The aim was to find, among 9 crystals that contain tin, a crystal with an elastic constant C11 of 104.4 GPa within 5.0 GPa. Calculations used rev-vdW-DF2 in Quantum ESPRESSO, one candidate after another. The table below lists the volume per atom of each candidate from earlier calculations.

| candidate | volume per atom (Å³) |
|---|---|
| SnI4 (P-43m) | 45.8 |
| SnPb3O6 (R3) | 16.7 |
| SnCl4 (P-43m) | 30.6 |
| AlSnPS (P3m1) | 24.4 |
| ZnSnO2 (P4mm) | 17.3 |
| Si3SnO6 (R3) | 13.2 |
| SnSeS (P3m1) | 24.7 |
| SnBr4 (P-43m) | 36.5 |
| SnO (P4/nmm) | 18.0 |

We guided the choice by a trend seen in earlier results for crystals that contain tin. Those with a larger volume per atom mostly show a lower elastic constant C11. We began with SnBr4, which gives 10.1 GPa. To raise the result, we chose AlSnPS, whose volume per atom is smaller (24.4 Å³). This gives 104.2 GPa. It is therefore the crystal we were looking for. The search took two runs.